We sought the strain along [0001] under uniaxial stress at which In3As2P (P3m1) had a volume per atom of 28.30 Å³, within 0.03 Å³, and answered the question with PET-OMat-S in UPET. Calculations could be performed at -2, -1, 0, +1 and +2 %, and at these settings alone.

Starting at 0 %, the calculation gave 28.57 Å³.
Because stretching a crystal usually gives it more volume, and the value up to this point was too high, -1 % was taken as the next setting. It yielded 28.39 Å³.
Moving further in the same direction, to -2 %, gave 28.23 Å³, since the last step had not gone far enough.
Although the target of 28.30 Å³ lay between the results of the adjacent settings -2 % and -1 %, neither result fell within the tolerance. -2 % came closest, giving 28.23 Å³. Interpolating linearly between the two results, the target would have been reached at about -1.6 %.